Task: find the pressure at which the lattice parameter b of Ti2TaAl6 (C222) reaches 8.28 Å within 0.03 Å, using PBEsol calculations in GPAW 26.7.0. The available settings are 0, 5, 10 and 20 GPa, and no others.

A first run at 0 GPa yields 8.55 Å. Value too high. Since pressure usually shortens the lattice parameters, next: 10 GPa, giving 8.33 Å. Still short of the target, so the next run goes further, to 20 GPa, and gives 8.20 Å. The target 8.28 Å lies between the results for 10 GPa and 20 GPa, but neither is within the tolerance. Closest is 10 GPa, with 8.33 Å. A straight line between the two reaches the target at about 13.8 GPa.